Suppose we need the in-plane stress of Al2Ni3Ag3 (Pmm2) to be −1.27 GPa, within 0.30 GPa. We find the biaxial strain in the (001) plane that achieves this by calculating with PET-OMat-S in UPET at one setting after another. The calculations can only be run at the following settings: -2, -1, +1 and +2 %.

We begin at +1 % and obtain 1.45 GPa. The result so far is too high. Since more stretching needs more tensile stress, the next setting should lie on the side that corrects this, so we ran −2 %, which gave −2.93 GPa.

From a linear estimate based on the last two runs, about −0.9 % should reach the target. The closest setting available is −1 %, giving −1.44 GPa. That is close enough to the target of −1.27 GPa, and no further runs were needed. In total the search took three runs.